Question: for which pressure is the mean nearest-neighbour distance of AlAs (zinc blende) equal to 2.3727 Å, within 0.0030 Å? I settle it with calculations at the GFN1-xTB level in tblite 0.8.0. For the calculations, I am limited to 0, 2, 4 and 6 GPa.

I start at 2 GPa, which gives 2.3937 Å. 4 GPa is the next setting I try, because the value is too high and pressure usually brings the atoms closer together. It yields 2.3746 Å. I am now within the tolerance of the target and stop after two runs.